**A worked search: matching a target mean nearest-neighbour distance among crystals of space group I4/mmm**

The task is to pick, from 15 crystals of space group I4/mmm, the one whose mean nearest-neighbour distance is 1.8836 Å within 0.0200 Å. We work through the candidates one by one, using PBEsol in GPAW 26.7.0.

Here is the mean atomic mass of each candidate, known before the search begins.

| candidate | mean atomic mass (u) |
|---|---|
| CaPd2Si2 | 62 |
| Zr4As4C | 75 |
| ZrTi2Si2 | 49 |
| VCo3 | 57 |
| TlCu2Te2 | 117 |
| Ag2Se | 98 |
| KRh2P2 | 61 |
| Cs2GeSnBr2Cl4 | 76 |
| Na2PtH4 | 35 |
| LaPd2P2 | 83 |
| BaLi2Se2 | 62 |
| Mn2Al | 46 |
| TiMo2 | 80 |
| CaNi2P2 | 44 |
| CoNi2Si6 | 38 |

For crystals of space group I4/mmm, earlier results suggest that a higher mean atomic mass usually goes with a larger mean nearest-neighbour distance. This helps us decide which candidate to try.

Our first calculation is for CoNi2Si6, with a result of 2.3080 Å.

To bring the value down toward the target, we try Na2PtH4, with a lower mean atomic mass of 35 u. The result is 1.8849 Å.

This crystal matches the target closely enough, and the search is complete.